Among 12 crystals of three elements, a crystal is sought whose band gap is 2.381 eV, within 0.100 eV. Each candidate is calculated in turn with PBEsol+U, using SIESTA. The following table lists the mean atomic mass of each candidate, which is already known.

| candidate | mean atomic mass (u) |
|---|---|
| MgSnO3 (P4mm) | 38.20 |
| ZrSiO4 (P2_1/c) | 30.55 |
| MgWO4 (Cmcm) | 45.36 |
| BaCu2O2 (I4_1/amd) | 59.28 |
| HfSiO4 (P2_1/c) | 45.10 |
| TiSi2O6 (C222) | 22.23 |
| TaNbO5 (Pmm2) | 50.55 |
| MgMoO4 (Cmcm) | 30.71 |
| MgCrO4 (Cmcm) | 23.38 |
| Ta3VO10 (Pm) | 53.84 |
| CaCo2Se4 (spinel) | 67.69 |
| MgSeO4 (Cmcm) | 27.88 |

The choice is guided by earlier results for crystals of three elements: in these, a higher mean atomic mass mostly accompanies a smaller band gap. The first candidate is MgSnO3, whose band gap comes out as 1.138 eV. The value lies below the target. The next candidate has a lower mean atomic mass: MgCrO4, at 23.38 u, which gives 2.518 eV. Since the result is too high, MgSeO4 is chosen next for its higher mean atomic mass of 27.88 u. The result is 2.318 eV. This lies within the tolerance of the target, and the crystal is the one looked for. The search ends after three runs.